# Search among crystals of space group P2_1/m that contain sulfur for a given formation energy

The aim is to find which of 13 crystals of space group P2_1/m that contain sulfur has a formation energy of -0.178 eV/atom, within 0.040 eV/atom. The formation energy is calculated with PET-OMat-S+D3(BJ) in UPET, one candidate at a time.

The table lists the volume per atom of the candidates, taken from earlier calculations.

\begin{tabular}{lr}
\hline
candidate & volume per atom (Å³) \\
\hline
In3BiS6 & 22.864 \\
HfSeS & 23.098 \\
W2SeS3 & 18.260 \\
ZnSCl & 18.761 \\
SbAsS2I2 & 27.906 \\
CdSCl & 22.305 \\
HgSCl & 25.213 \\
ZrHfS4 & 21.671 \\
WMoSe3S & 19.335 \\
W2Se3S & 19.439 \\
Hg2SeS & 25.448 \\
Sn2Se3S & 25.084 \\
SnSeS & 24.346 \\
\hline
\end{tabular}

For crystals of space group P2_1/m that contain sulfur, earlier results show volumes per atom and formation energies rising together in most cases, and the choice of candidates follows this.

The formation energy of CdSCl, the first candidate, comes out as -0.831 eV/atom.

Since the value falls short of the target, Hg2SeS follows, with a larger volume per atom (25.448 Å³) and a result of -0.159 eV/atom.

With the target of -0.178 eV/atom met within tolerance, this crystal ends the search. In total, two runs were made.